It is to be determined at which pressure the maximum zone-centre phonon frequency without LO shift of InP (wurtzite) is 317.09 cm⁻¹, with a tolerance of 0.50 cm⁻¹. PBE calculations in ABINIT are used for this. Runs are possible at 0, 0.5, 1 and 1.5 GPa and at no other settings.

A first run was made at 0 GPa, giving 313.76 cm⁻¹. The first run used an extreme setting and gave too low a value. The search can therefore proceed in one direction only, and 1 GPa is selected next. The result is 320.74 cm⁻¹. Drawing a straight line through the last two results gives about 0.48 GPa for the target. At 0.5 GPa, the nearest setting available, 317.30 cm⁻¹ was found. The value is accepted, since it falls within the tolerance of the target. The search ends after three runs.